The question was which of 11 crystals that contain rubidium would reach a maximum zone-centre phonon frequency without LO shift of 271.93 cm⁻¹, to within 30.00 cm⁻¹. To answer it, the maximum zone-centre phonon frequency without LO shift was calculated for one candidate after another with PBEsol, using VASP.

Earlier calculations had given the mean nearest-neighbour distance for each candidate, as shown in the following table.

```json
[
  {"candidate": "RbScO2 (P6_3/mmc)", "mean nearest-neighbour distance (Å)": 2.239},
  {"candidate": "RbPF6 (R-3)", "mean nearest-neighbour distance (Å)": 1.797},
  {"candidate": "Rb2MoO4 (spinel)", "mean nearest-neighbour distance (Å)": 2.083},
  {"candidate": "CsRbIBr (P4/mmm)", "mean nearest-neighbour distance (Å)": 3.608},
  {"candidate": "Rb2SnI4BrCl (I4mm)", "mean nearest-neighbour distance (Å)": 2.976},
  {"candidate": "RbSe2 (I4/mmm)", "mean nearest-neighbour distance (Å)": 2.636},
  {"candidate": "CsRbI2 (P-3m1)", "mean nearest-neighbour distance (Å)": 3.708},
  {"candidate": "RbTlH2 (P4/mmm)", "mean nearest-neighbour distance (Å)": 2.925},
  {"candidate": "CsRbSnI6 (F-43m)", "mean nearest-neighbour distance (Å)": 3.136},
  {"candidate": "RbLaO2 (R-3m)", "mean nearest-neighbour distance (Å)": 2.576},
  {"candidate": "RbBe2BO3F2 (R32)", "mean nearest-neighbour distance (Å)": 1.609}
]
```

Earlier results showed a trend for crystals that contain rubidium: those with a larger mean nearest-neighbour distance mostly had a lower maximum zone-centre phonon frequency without LO shift. This guided which candidate was tried. I started with RbTlH2, which gave 705.42 cm⁻¹. Since the result was above the target, I moved to a larger mean nearest-neighbour distance and took CsRbIBr (3.608 Å). This gave 84.14 cm⁻¹. Since the result was below the target, I moved to a smaller mean nearest-neighbour distance and took CsRbSnI6 (3.136 Å). This gave 158.28 cm⁻¹. To bring the value up, a candidate with a smaller mean nearest-neighbour distance was needed. The choice was Rb2SnI4BrCl, at 2.976 Å, and its result was 263.16 cm⁻¹. This was the crystal that was being looked for, so the search ended.